# Finding a wanted density of states near the Fermi level among crystals that contain titanium

Here we go through 10 crystals that contain titanium, calculating the density of states near the Fermi level of one at a time with PBE in VASP, until one reaches 0.69 states/eV per atom within 0.02 states/eV per atom. From earlier calculations, the candidates have the following mean nearest-neighbour distances.

| candidate | structure | mean nearest-neighbour distance (Å) |
|---|---|---|
| ZrTiN | Cmmm | 2.159 |
| SrTiRu2Si2 | P4mm | 2.589 |
| TiFeH2 | Cmmm | 1.845 |
| TiTaNb2C4 | P2/m | 2.214 |
| TiTaW2Si4 | Pmm2 | 2.578 |
| SrTi2Si2 | P-3m1 | 2.719 |
| TiSi4SnC4 | P3m1 | 1.984 |
| TiMo3N4 | P-3m1 | 2.162 |
| TiTaVC | R3m | 2.316 |
| TiAlWC | P6_3mc | 2.281 |

Among crystals that contain titanium, a larger mean nearest-neighbour distance has in earlier results mostly gone with a higher density of states near the Fermi level, and we use this to pick the next candidate.

We start with TiTaW2Si4, which gives 0.45 states/eV per atom.

We need a higher value, so we choose SrTi2Si2 with its larger mean nearest-neighbour distance of 2.719 Å. It gives 0.74 states/eV per atom.

Since the value is too high, we move to SrTiRu2Si2, which has a smaller mean nearest-neighbour distance (2.589 Å). The result is 0.68 states/eV per atom.

This crystal meets the target of 0.69 states/eV per atom, so the search stops after three runs.